Among 14 films with (11-20) faces, one with an electron affinity within 0.09 eV of 4.45 eV is sought. Calculations are performed with r2SCAN in VASP 6.6.1 for a single candidate at a time. The geometries were taken from an earlier relaxation with PBEsol.

Earlier calculations provide the band gap for every candidate, as given in the following table.

\begin{tabular}{lrrr}
\hline
candidate & crystal structure & film & band gap (eV) \\
\hline
AlBN2(11-20) & – & 7 Å, Al at the surface & 2.885 \\
KNaI2(11-20) & R-3m & 9.4 Å & 4.176 \\
Mg3TeSeS(11-20) & P3m1 & 6.4 Å & 2.916 \\
Al2SbAs(11-20) & R3m & 10.5 Å & 0.722 \\
AlGaSbAs(11-20) & P3m1 & 8.4 Å & 1.422 \\
CdS(11-20) & wurtzite & 8.2 Å & 2.343 \\
SiGe2(11-20) & P3m1 & 7.9 Å, H-capped & 1.476 \\
AlSb(11-20) & wurtzite & 8.7 Å & 1.496 \\
AlInAsP(11-20) & R3m & 8.2 Å & 1.574 \\
GeSn(11-20) & R-3m & 4.3 Å, H-capped & 1.760 \\
InTlS2(11-20) & R-3m & 7.7 Å & 1.323 \\
Cs2TiPCl(11-20) & P-6m2 & 6.4 Å & 0.498 \\
Al2PN(11-20) & P3m1 & 3.5 Å & 2.978 \\
Al2SbP(11-20) & R3m & 8.2 Å & 1.127 \\
\hline
\end{tabular}

In earlier results for films with (11-20) faces, the crystals with a larger band gap mostly have a smaller electron affinity. The search makes use of this. Starting with Al2SbP(11-20), one obtains an electron affinity of 4.24 eV. As the result falls short of the target, the next candidate should have a smaller band gap. Al2SbAs(11-20), at 0.722 eV, is chosen and yields 4.49 eV. This crystal therefore meets the target of 4.45 eV, and the search concludes after two runs.